At which pressure does the lattice parameter a of MnFe2Ni9 (Cmmm) come to 4.9582 Å, within a tolerance of 0.0030 Å? This is established through calculations with MACE-MPA-0 using MACE 0.3.16. For this purpose, computations are limited to the values 0, 3, 6 and 9 GPa.

A first calculation is carried out at 0 GPa and returns 5.0231 Å. It is known that pressure usually shortens the lattice parameters. As the value at this stage is too high, the search proceeds to 6 GPa, which gives 4.9794 Å. A straight line through the last two runs reaches the target at about 8.9 GPa. The nearest available setting is 9 GPa, which gives 4.9598 Å. This agrees with the target within the tolerance, so no further calculation is required.